This search looks for the biaxial strain in the (0001) plane at which the strain normal to the plane of Hg2SeS (P3m1) equals 2.479 % within 0.200 %. Each run is a PBE+D3(BJ) calculation in CP2K 2026.2. In this workflow I am limited to the settings -2.4, -1.2, +1.2 and +2.4 %.

I start at -1.2 %, which gives 1.178 %. So far the result has been too low. A crystal that is stretched in a plane usually gets thinner across it, which is why I chose -2.4 % for the next run. The result was 2.344 %. That is within the tolerance, so the search stops here.